**Matching a prescribed ionisation energy within a set of films that contain lutetium**

This section seeks, among 12 films that contain lutetium, one whose ionisation energy is 4.401 eV within 0.100 eV. Each candidate is calculated in turn with PBEsol in VASP. Values of the band gap, known from earlier calculations, are collected below for all candidates.

| candidate | crystal structure | film | band gap (eV) |
|---|---|---|---|
| LuOF(0001) | R-3m | 18.6 Å | 4.480 |
| LuNiP(110) | half-Heusler | 4.1 Å | 0.164 |
| LuAgSe2(001) | P2_12_12_1 | 13.4 Å | 1.031 |
| LuZnCuAs2(11-20) | P3m1 | 4.0 Å | 1.127 |
| NaLuS2(11-20) | R-3m | 5.8 Å | 1.763 |
| Lu2O3(0001) | P-3m1 | 17.2 Å | 3.615 |
| Lu2Si2O7(110) | C2/m | 15.9 Å | 4.063 |
| LuCrO3(100) | Pnma | 5.5 Å | 0.432 |
| LuScNi2Sb2(11-20) | R3m | 4.3 Å | 0.304 |
| LuVO4(110) | I4_1/amd | 4.9 Å | 3.041 |
| LuYO3(11-20) | P6_3/mmc | 7.3 Å | 2.625 |
| Lu2BiP(11-20) | R-3m | 4.0 Å | 0.662 |

Within films that contain lutetium, earlier results show that the ionisation energy is mostly higher where the band gap is larger. This tendency guides the selection.

1. With LuZnCuAs2(11-20) as the first candidate, the result is 4.590 eV.
2. Too high a result points to a smaller band gap, and LuAgSe2(001), at 1.031 eV, is calculated next, yielding 5.815 eV.
3. Against the rule of thumb, LuAgSe2(001) lands further from the target, which shows that band gap alone does not decide the outcome. The search goes on. Since the value is too high, a crystal with a smaller band gap is chosen next. This is LuNiP(110), with 0.164 eV, and it gives 3.336 eV.
4. From a straight line through the last two points, a band gap of about 0.536 eV should meet the target. The nearest candidate left is LuCrO3(100), at 0.432 eV, giving 4.020 eV.
5. A straight line through the last two results puts the target at a band gap of about 0.581 eV. Of the candidates left, Lu2BiP(11-20) comes nearest at 0.662 eV, and it gives 4.464 eV.

Since the result is close enough to the target of 4.401 eV, this is the crystal sought, found after five runs.